### Finding the share of As replaced by Sb that gives Ga2In2As3P (Pmm2) the right density

This search looks for the share of As replaced by Sb that brings the density of Ga2In2As3P (Pmm2) to 4.959 g/cm³, to within 0.009 g/cm³, using PBE in SIESTA. Runs are available at 0, 16.7, 50, 83.3 and 100 % and at no other settings.

The first run, at 16.7 %, gives 4.998 g/cm³. Too high, then. With just one result there is no telling which way to turn, so the search tries 0 % next and obtains 4.956 g/cm³. This is within the tolerance of the target value, so no further runs are needed.